At what pressure does the lattice parameter c of LuYAl2O6 (R32) come to 12.67 Å, within 0.01 Å? This is answered by calculations with PBE, carried out in VASP 6.6.1. The data set contains runs for 0, 1.5, 3 and 6 GPa, and for no other settings.

A first run is made at 6 GPa. It gives 12.56 Å. At this point the value is too low. The search continues on the side given by the fact that pressure usually shortens the lattice parameters, which leads to 3 GPa and a result of 12.63 Å. A linear estimate from the last two runs gives about 1.3 GPa. The next run is therefore at 1.5 GPa, the nearest available setting, and the result is 12.67 Å. This is within the tolerance, and the search ends after three runs.